### Solution: choosing the pressure that gives GeSnO2 (Cmc2_1) its wanted lattice parameter b

Using optB88-vdW in SIESTA, runs at several settings of pressure are made until the lattice parameter b of GeSnO2 (Cmc2_1) lies within 0.0060 Å of 4.8444 Å. At settings other than 0, 1.5, 3 and 4.5 GPa, no runs are possible.

Starting at 3 GPa, the result is 4.8850 Å. Here the value is too high. It is known that pressure usually shortens the lattice parameters, so 4.5 GPa is chosen next. The run gives 4.8446 Å. Since this lies within the tolerance of the target value, no further runs are needed.